### Finding the biaxial strain in the (111) plane at which WO3 (ReO3 type) has the wanted density

The question for WO3 (ReO3 type) is at which biaxial strain in the (111) plane its density reaches 7.064 g/cm³, within 0.009 g/cm³. We answer it with PBEsol calculations in VASP 6.6.1. The available settings are -1.6, -0.8, 0, +0.8 and +1.6 %, and any answer must come from this list.

At -0.8 %, the starting point, the result is 7.017 g/cm³. Our current value was too low. Physics helps here: stretching a crystal usually lowers its density. That fixes the side of the next setting, -1.6 %, and the run there gave 7.064 g/cm³. That meets the target of 7.064 g/cm³ within the tolerance, which ends the search after two runs.